Using PET-OMAD-S+D3(BJ) in UPET 0.3.1, we search for the pressure at which the lattice parameter a of K2Se (antifluorite) equals 7.334 Å within 0.020 Å. Only the settings 0, 1, 2 and 4 GPa are available for runs.

Run 1 at 0 GPa gives 7.455 Å.

So far the result is too high, and pressure usually shortens the lattice parameters. The search therefore moves to 1 GPa, giving 7.341 Å. The target, 7.334 Å, is met within tolerance. Search complete.